Which of the crystals of space group P3m1 reaches the wanted band gap

We searched 14 crystals of space group P3m1 for one with a band gap of 0.883 eV, to within 0.040 eV. Candidates were calculated one after the other with LDA in GPAW. All structures were taken from an earlier relaxation with PBE.

For all candidates, the mean atomic mass is already known. The values are given in the following table.

| candidate | mean atomic mass (u) |
|---|---|
| Si5Ge | 35.51 |
| Al3SbAsP | 51.43 |
| AlGa2As2P | 57.87 |
| YZr2Hf | 112.46 |
| TaNb2CN2 | 67.80 |
| YAlBN3 | 28.12 |
| GaInAs2 | 83.60 |
| LaScGaN3 | 49.27 |
| LiCuCl2 | 35.35 |
| HgCdTe2 | 142.05 |
| MgCdSeS | 61.94 |
| GaInP2 | 61.62 |
| GaInSb2 | 107.02 |
| SnGeSiC | 57.86 |

In earlier results for crystals of space group P3m1, the mean atomic mass and the band gap mostly move in opposite directions, so that a higher mean atomic mass goes with a smaller band gap. We use this to pick candidates.

We started with SnGeSiC, which gives 0.000 eV.

Too low a value calls for a lower mean atomic mass. The next candidate is YAlBN3, at 28.12 u, and it gives 1.573 eV.

From the last two results, a straight line suggests a mean atomic mass of about 41.17 u. The nearest candidate still available is Si5Ge, with 35.51 u, and its result is 0.451 eV.

The linear estimate based on the last two results is a mean atomic mass of about 32.66 u. We therefore calculated LiCuCl2, whose mean atomic mass of 35.35 u is the closest among those left, and obtained 0.886 eV.

This crystal is the one we were looking for, and the search ends here.